This section determines, by calculation with r2SCAN in GPAW, the pressure that gives CdSiSbN (P3m1) a lattice parameter a of 3.862 Å to within 0.001 Å. At settings other than 0, 0.5, 1 and 1.5 GPa, no runs could be done.

The first run, at 0 GPa, gives 3.871 Å.

The current result is too high, and pressure usually shortens the lattice parameters. This fixes the side on which the next setting is chosen. At 0.5 GPa the calculation gives 3.862 Å.

This lies within the tolerance, and the search ends after two runs.